## Screening crystals with the wurtzite structure by band gap

Which of 11 crystals with the wurtzite structure has a band gap of 3.9 eV, within 0.2 eV? I calculated the band gap for one candidate at a time, using PBE0 in the unnamed plane-wave code.

The table gives the known mean atomic mass of each candidate.

```
candidate  mean atomic mass (u)
InN                        64.4
MgSe                       51.6
SiGe                       50.4
CuI                        95.2
AlP                        29.0
CdS                        72.2
InAs                       94.9
MgS                        28.2
BeO                        12.5
ZnO                        40.7
AlAs                       51.0
```

Earlier results for crystals with the wurtzite structure point to a rule that holds for most of them: a higher mean atomic mass goes with a smaller band gap. The candidates were picked on that basis. The search begins with InAs, whose band gap is 0.9 eV. Too low. I moved to a lower mean atomic mass with InN (64.4 u), which gives 1.3 eV. Since the value is too low, the next choice is ZnO, whose mean atomic mass is lower at 40.7 u. The result is 3.2 eV. A straight line through the last two results puts the target at a mean atomic mass of about 32.0 u. Of those left, AlP comes nearest (29.0 u), and it gives 3.4 eV. The value is too low, so a lower mean atomic mass is needed. MgS, at 28.2 u, gives 5.2 eV. No crystal was found. Given the results so far and the rule that set the order of the search, the window for the mean atomic mass is 28.2 u to 29.0 u. None of the remaining candidates lies in that window. The closest result: AlP, with 3.4 eV.